**A target minimum direct gap for LiZnP (half-Heusler): search over the pressure**

The minimum direct gap of LiZnP (half-Heusler) is to be brought to 2.264 eV, within 0.040 eV. The required pressure is found by runs with PBEsol, done in Quantum ESPRESSO. The runs are limited to 0, 3, 6, 9 and 12 GPa.

At 12 GPa, a first value of 2.393 eV is obtained. Too high a value was returned by the first run. That run had been made at an extreme setting. For this reason the remaining candidates all lie on one side, and 6 GPa is taken next. The result is 2.066 eV.

A straight line through the last two results points to about 9.6 GPa. The closest available setting, 9 GPa, gives 2.237 eV. The tolerance is met, so no further runs are needed.